## Finding the pressure that gives PbZrO3 (cubic perovskite) the wanted change in volume per atom

Our question is this: which pressure brings the change in volume per atom of PbZrO3 (cubic perovskite) to −3.6 %, to within 0.2 %? To find out, we run calculations with PBE in SIESTA. One practical point before we go on: calculations can be done only at 2, 4, 6 and 8 GPa.

At 8 GPa, the first calculation gives −4.5 %. Here is what we know so far: the first run used the end of the range, and its value is too low. The remaining settings all lie on one side of it. Trying 4 GPa next, we get −2.4 %. A linear estimate based on the last two runs points to about 6.3 GPa. At 6 GPa, the nearest available setting, the result is −3.5 %. Good, that lies within the tolerance of the target value. The search ends here.